**Screening films with (11-20) faces for a target surface energy**

The aim is to find, among 13 films with (11-20) faces, a crystal whose surface energy is 0.47 J/m², to within 0.05 J/m². Candidates are calculated one after the other using SevenNet-0 in SevenNet. Earlier calculations already give the mean nearest-neighbour distance for every candidate, as listed here.

| candidate | crystal structure | film | mean nearest-neighbour distance (Å) |
|---|---|---|---|
| ScAlO3(11-20) | R3c | 10.2 Å | 1.9037 |
| Zn2SeS(11-20) | R3m | 3.9 Å | 2.3110 |
| ZnCd2HgO4(11-20) | P3m1 | 5.2 Å | 2.0477 |
| Pb2SeS(11-20) | R-3m | 4.2 Å | 2.7487 |
| AlGaSbP(11-20) | R3m | 8.2 Å | 2.4312 |
| Zn5Te2Se2S(11-20) | R3m | 8.3 Å | 2.4415 |
| MoB2(11-20) | P6/mmm | 6.0 Å | 1.9329 |
| AlIn2Sb2As(11-20) | P3m1 | 11.1 Å | 2.6501 |
| TiNbN2(11-20) | P-6m2 | 8.7 Å | 2.0842 |
| MgZn2Te3(11-20) | P3m1 | 8.7 Å | 2.6565 |
| LaLuO3(11-20) | P3m1 | 7.5 Å | 2.1849 |
| Al5Ag2(11-20) | R-3m | 5.7 Å | 2.6601 |
| NaBiSeS(11-20) | R3m | 8.3 Å | 2.6847 |

As a guide, earlier results show that films with (11-20) faces with a larger mean nearest-neighbour distance mostly have a lower surface energy.

The first crystal calculated is TiNbN2(11-20). Its surface energy is 2.39 J/m². That is above the target. Next comes Pb2SeS(11-20), with a larger mean nearest-neighbour distance of 2.7487 Å, and it gives 0.15 J/m². A linear estimate based on the last two results gives a mean nearest-neighbour distance of about 2.6538 Å. Since MgZn2Te3(11-20) is nearest among those left, at 2.6565 Å, it is calculated next and gives 0.24 J/m². From a straight line through the last two points, the target corresponds to a mean nearest-neighbour distance of roughly 2.4209 Å. Among the remaining crystals, AlGaSbP(11-20) with 2.4312 Å comes closest. It gives 0.43 J/m². That matches 0.47 J/m² within the tolerance, so this crystal is the one sought, found after four runs.